### A target maximum zone-centre phonon frequency without LO shift among crystals that contain chromium

Search among 9 crystals that contain chromium for a maximum zone-centre phonon frequency without LO shift of 612.8 cm⁻¹, within 20.0 cm⁻¹. Each candidate is calculated separately with PET-OMat-S, using UPET.

The table gives the mean nearest-neighbour distance of the candidates, taken from earlier calculations.

| candidate | structure | mean nearest-neighbour distance (Å) |
|---|---|---|
| CrBrCl | P4/nmm | 2.7921 |
| NbCrRu4N6 | P-3m1 | 2.0957 |
| Ta3Cr3N4 | P4mm | 2.0606 |
| TaCrAl10 | P312 | 2.7374 |
| CrPtTe2 | P-3m1 | 2.8118 |
| MnCrP | P4/nmm | 2.3067 |
| Cr2WMoN4 | Cm | 2.0746 |
| NbCrWSi6 | I4mm | 2.5489 |
| CrFeTe2 | Imm2 | 2.6786 |

Within crystals that contain chromium, earlier results show that candidates with a larger mean nearest-neighbour distance mostly have a lower maximum zone-centre phonon frequency without LO shift. The next candidate is chosen accordingly.

First candidate: CrPtTe2, with 182.8 cm⁻¹. The value is below the target. The next candidate, NbCrRu4N6, has a smaller mean nearest-neighbour distance of 2.0957 Å and yields 583.7 cm⁻¹. Too low, so a smaller mean nearest-neighbour distance is chosen: Ta3Cr3N4, at 2.0606 Å. Result: 664.7 cm⁻¹. The value is above the target. The next candidate, Cr2WMoN4, has a larger mean nearest-neighbour distance of 2.0746 Å and yields 654.4 cm⁻¹. The search ends without a match. From the results so far and the rule that guided the search, the wanted crystal should have a mean nearest-neighbour distance between 2.0746 Å and 2.0957 Å, but none of the untried candidates falls in that interval. The closest result was that of NbCrRu4N6, at 583.7 cm⁻¹.